I look for the biaxial strain in the (0001) plane at which the band gap of Ge3Sn3N8 (R3) comes to 0.82 eV, within 0.01 eV, using vdW-DF-cx in SIESTA. The calculations start from structures previously relaxed with PBEsol. The available settings are -2.4, -1.6, -0.8 and 0 %, and I have no runs between them.

The first run, at 0 %, gives 0.74 eV. The first run uses the setting at one end of the range and gives a value that is too low. Only settings on one side remain, so -1.6 % comes next. It gives 0.89 eV. The last two runs, joined by a straight line, point to about -0.85 %. I take -0.8 % as the nearest setting and obtain 0.82 eV. This is within the tolerance, so I stopped after three runs.